The question here is which of 12 crystals that contain potassium has a formation energy of −0.73 eV/atom, within 0.08 eV/atom. The formation energy is calculated with MACE-MPA-0 in MACE, one candidate at a time. We already have the volume per atom of each candidate from earlier calculations. I have listed them here:

```
candidate    structure  volume per atom (Å³)
KLaBi           I4/mmm                 40.17
KNbSO2            P4mm                 19.54
KAl4IO6         P6/mmm                 21.30
KLiNb2Se6          R32                 25.09
KZr2BiO6          Pmm2                 15.10
KLaPdO3           C2/m                 16.79
KCo2Hg9         P6/mmm                 25.07
KMgAs           P6_3mc                 33.50
K4ZnCd3O6           P1                 18.40
Rb3K3Ag2O2        Pmmm                 32.87
K2Na3Ag3Se4         Cm                 29.14
KTlPb2I6          Amm2                 44.14
```

Among crystals that contain potassium, a larger volume per atom has mostly gone with a higher formation energy in earlier results. That helped decide which candidate to try. Starting with KLaBi, the result was −0.58 eV/atom. The result lies above the target. The next candidate was KMgAs, with a smaller volume per atom of 33.50 Å³, and it gave −0.49 eV/atom. With KMgAs, the result went the wrong way, which shows that the volume per atom doesn't decide everything. I continued the search. Since the result is above the target, I moved to a smaller volume per atom and took K2Na3Ag3Se4 (29.14 Å³), which gave −0.76 eV/atom. That matches the target of −0.73 eV/atom within the tolerance, so this is the crystal I was looking for. It took three runs to find it.